**Searching crystals that contain caesium for a wanted band gap**

Among 10 crystals that contain caesium, we want one whose band gap is 2.14 eV, within 0.20 eV. The band gap comes from MS2 calculations in GPAW 26.7.0, one crystal at a time. We did not relax the structures with the same method. The relaxation was done before, with PBE.

We already know the mean atomic mass of all candidates. The table gives it.

```
candidate,structure,mean atomic mass (u)
CsTlSnF6,P3m1,63.33
CsPbBr3,Amm2,115.96
Cs2GeF6,Fm-3m,50.27
Cs2AgBi,Cmcm,145.67
Cs2Na2PBr,P4mm,70.45
CsRb3I2Br2,I4/mmm,100.37
Cs2SnPbBr6,P4/mmm,107.12
CsTlAs2F12,P-1,44.69
Cs2LiBi,Cmcm,120.44
CsI3,Pnma,128.40
```

For crystals that contain caesium, earlier results show that a higher mean atomic mass mostly goes with a smaller band gap. We use this to pick the next candidate.

The search begins with Cs2AgBi, which gives 0.96 eV.

The result is too low. Next comes a crystal with a lower mean atomic mass. We take CsI3 (128.40 u) and get 2.25 eV.

This value is close enough to 2.14 eV. We have found our crystal.